Dependence of the mean nearest-neighbour distance of GaInO3 (R-3) on strain along [11-20] under uniaxial stress

Target: mean nearest-neighbour distance of GaInO3 (R-3) equal to 1.9975 Å (tolerance 0.0010 Å). Varied: strain along [11-20] under uniaxial stress. Method: PET-OMat-S, UPET 0.3.1. No runs are provided outside the set -4.5, -3, -1.5 and 0 %.

The first run, at 0 %, gives 2.0127 Å. Value so far: too high. Physically, stretching a crystal usually moves its atoms apart. The search therefore moves to −3 %, with the result 1.9970 Å.

This value meets the target within the tolerance, and the search is finished after two runs. The interpolated setting for exactly 1.9975 Å is about −2.90 %.